## Searching crystals that contain tin for a target elastic constant C44

The goal is an elastic constant C44 of 13.1 GPa, within 3.0 GPa, among 14 crystals that contain tin. Each candidate is calculated in turn, using SevenNet-l3i5 in SevenNet 0.13.0. For each candidate, the mean nearest-neighbour distance from earlier calculations is as follows.

| candidate | mean nearest-neighbour distance (Å) |
|---|---|
| PtSn (CsCl type) | 2.93 |
| Ti4AlMo2Sn (R-3m) | 2.63 |
| La2TiSnO6 (R-3) | 2.11 |
| GaFe6Sn (P-6m2) | 2.53 |
| Si5GeSn2 (P3m1) | 2.46 |
| Hf2Sn3O10 (R-3m) | 2.19 |
| Si2Ge3Sn (P3m1) | 2.46 |
| Ca3Hf4SnO12 (Im-3) | 2.17 |
| Ba2ZrSnO6 (P4/mmm) | 2.28 |
| InAg9SnSb (P4mm) | 3.00 |
| SnO2 (fluorite) | 2.23 |
| Li4Zn2SnPb (R-3m) | 2.79 |
| Co2AuSn (P-6m2) | 2.51 |
| ZrGe3Sn4 (P3m1) | 2.64 |

The choice is guided by earlier results for crystals that contain tin: where the mean nearest-neighbour distance is larger, the elastic constant C44 is mostly lower.

Starting from ZrGe3Sn4, the calculated elastic constant C44 is 6.0 GPa. Below target, so we choose a smaller mean nearest-neighbour distance. GaFe6Sn (2.53 Å) gives 40.8 GPa. A linear estimate based on the last two results gives a mean nearest-neighbour distance of about 2.62 Å. Of the remaining crystals, Ti4AlMo2Sn is closest at 2.63 Å, and its result is 17.0 GPa. A mean nearest-neighbour distance between 2.63 Å and 2.64 Å is what the results so far and the search rule ask for. None of the untried candidates has one, so the search closes without a hit. The nearest value was 17.0 GPa, for Ti4AlMo2Sn.